We look for the strain along [0001] under uniaxial stress that gives ZnHgSe2 (P3m1) a volume per atom of 25.15 Å³, within 0.02 Å³. Each run is a Stillinger-Weber calculation in LAMMPS 22 Jul 2025. Runs were possible at a fixed set of settings only. These were -2, -1, 0, +1 and +2 %.

We start at −2 %. The result is 25.04 Å³.

The search tries −1 % next and gets 25.15 Å³. The reason for this choice is simple. The value was too low, and stretching a crystal usually gives it more volume.

This is close enough to the target of 25.15 Å³. The search stops after two runs.